There are 10 point defects in crystals that contain scandium to choose from. The aim is a defect formation energy of 3.5 eV, within 0.3 eV. Candidates are calculated one after the other with PBE in the unnamed code.

Each candidate's outward shift of the neighbours is available from earlier calculations. These values appear in the table that follows.

\begin{tabular}{lrrr}
\hline
candidate & crystal structure & defect & mean outward shift of neighbours (Å) \\
\hline
ScInCdO4 & R3m & In vacancy, cell of 27 atoms & 0.3 \\
Sc2GaInN4 & P3m1 & Sc vacancy (site 2 of 2), cell of 31 atoms & 0.2 \\
LuScTa2O8 & C2 & Ta vacancy (site 1 of 2), cell of 23 atoms & 0.3 \\
ScGa2N3 & P6\_3mc & Ga vacancy (site 1 of 2), cell of 47 atoms & 0.2 \\
ScGa3O6 & Cm & O vacancy (next to 3 Ga), cell of 29 atoms & -0.2 \\
Sc3Al2InN6 & P4mm & Al-on-In antisite, cell of 48 atoms & -0.1 \\
ScBAs2 & Cm & Sc vacancy (12-fold site), cell of 35 atoms & 0.0 \\
ScNbPb2O6 & Amm2 & Pb vacancy, cell of 29 atoms & 0.3 \\
YSc2Al2InN6 & P1 & In-on-Sc antisite (site 1 of 2), cell of 36 atoms & 0.1 \\
ScAgO2 & P6\_3/mmc & O vacancy, cell of 31 atoms & -0.1 \\
\hline
\end{tabular}

The choice is guided by a trend. For point defects in crystals that contain scandium, those with a larger outward shift of the neighbours mostly show a higher defect formation energy. The starting candidate is the Pb vacancy in ScNbPb2O6. The value obtained is 4.4 eV. This is too high. The next candidate should have a smaller outward shift of the neighbours. We take the Sc vacancy in Sc2GaInN4, with an outward shift of the neighbours of 0.2 Å. It gives 9.8 eV. The result for the Sc vacancy in Sc2GaInN4 moved away from the target, against the rule of thumb. The outward shift of the neighbours is not all that counts. The search continues. To bring the value down, a crystal with a smaller outward shift of the neighbours is needed. The Sc vacancy in ScBAs2, with an outward shift of the neighbours of 0.0 Å, gives 3.4 eV. The search is complete after three runs. This is the crystal sought.